Selecting from crystals of 5 elements by minimum direct gap

This search covers 8 crystals of 5 elements. We seek a minimum direct gap of 3.1 eV within 0.1 eV. Each candidate is calculated in turn with RPBE in VASP 6.6.1. Before these calculations, all structures had been relaxed with r2SCAN.

For each candidate, the known mean atomic mass is given below.

| candidate | structure | mean atomic mass (u) |
|---|---|---|
| Zn2CdSn3Se3S3 | P31m | 78 |
| CsRbSnI5Cl | Imm2 | 112 |
| Mg3Zn2CdSe3S3 | P31m | 54 |
| Ca3Zn2CdSe3S3 | P31m | 58 |
| CsRbSnI5Br | Imm2 | 117 |
| Zn2CdHg3Se3S3 | P31m | 98 |
| CsRbSnI5F | Imm2 | 110 |
| YAlGaInO6 | R3 | 40 |

Among crystals of 5 elements, those with a higher mean atomic mass mostly have a smaller minimum direct gap, according to earlier results. The search uses this trend.

First, Zn2CdHg3Se3S3: the minimum direct gap is 0.3 eV. Below the target, the search moves to a lower mean atomic mass and takes YAlGaInO6 (40 u). This gives 3.1 eV. This crystal matches the target of 3.1 eV. No further candidates are needed.